## Adjustment of biaxial strain in the (001) plane to set the volume per atom of CrRh3 (Cu3Au type)

For CrRh3 (Cu3Au type), the biaxial strain in the (001) plane is adjusted until the calculated volume per atom lies within 0.030 Å³ of 13.308 Å³. All runs use PBEsol in GPAW. The set of permitted settings is restricted to -2, -1, 0, +1 and +2 %.

At 0 % the calculation yields 13.167 Å³. The current result is too low, and stretching a crystal usually gives it more volume. The search therefore moves to +2 %. Result: 13.472 Å³.

From the last two runs a linear estimate gives about +0.9 %, so the next run is at +1 %, the nearest setting to it. It returns 13.319 Å³. The tolerance is met, and no further runs are needed. The search took three runs.